**Tuning the volume per atom of MnSi (P2_13) through the isotropic strain**

To find the isotropic strain that gives MnSi (P2_13) a volume per atom of 11.40 Å³ (within 0.05 Å³), I ran the unnamed code with PBE at several settings. We can only run it at -1.43, -0.35, 0 and +5.15 %.

The starting point was 0 %, which gave 11.53 Å³. We are too high at this point. It is known that a stretched lattice has more volume per atom. That points to -1.43 %, which gives 11.04 Å³.

Drawing a straight line through the last two points gives about -0.38 %. The closest I could run was -0.35 %, which gave 11.41 Å³. This lies within the tolerance of the target. The search took three runs.